**The maximum zone-centre phonon frequency without LO shift across crystals that contain phosphorus and the search for a target value**

Which of 9 crystals that contain phosphorus has a maximum zone-centre phonon frequency without LO shift of 321.88 cm⁻¹, within 10.00 cm⁻¹? The maximum zone-centre phonon frequency without LO shift is calculated for one candidate at a time with revPBE in GPAW 26.7.0.

As a starting point, the table below gives the mean nearest-neighbour distance of each candidate, taken from earlier calculations.

```
candidate    structure  mean nearest-neighbour distance (Å)
GaAlP2            P3m1                                2.403
Al3As2P           Imm2                                2.434
Al2AsP           P-4m2                                2.432
GaBP2             P3m1                                2.107
In2AsP           P-4m2                                2.629
MgBe2P2          P-3m1                                2.319
GaP        zinc blende                                2.415
InBAsP             R3m                                2.173
NbP             I4_1md                                2.548
```

In crystals that contain phosphorus, as earlier results show, those with a larger mean nearest-neighbour distance mostly have a lower maximum zone-centre phonon frequency without LO shift. The search is directed accordingly.

The first candidate is Al3As2P, with a maximum zone-centre phonon frequency without LO shift of 403.16 cm⁻¹. The result lies above the target. Moving to a larger mean nearest-neighbour distance, we calculate NbP (mean nearest-neighbour distance 2.548 Å) and find 377.97 cm⁻¹. The value exceeds the target, so we turn to a larger mean nearest-neighbour distance and calculate In2AsP (2.629 Å), which yields 275.52 cm⁻¹. The search ends here without a match for the target of 321.88 cm⁻¹. The results obtained so far, read alongside the guiding rule, indicate that the wanted crystal should have a mean nearest-neighbour distance between 2.548 Å and 2.629 Å. No candidate that remains untried has a mean nearest-neighbour distance in this interval. Of the crystals computed, In2AsP came closest, with a value of 275.52 cm⁻¹.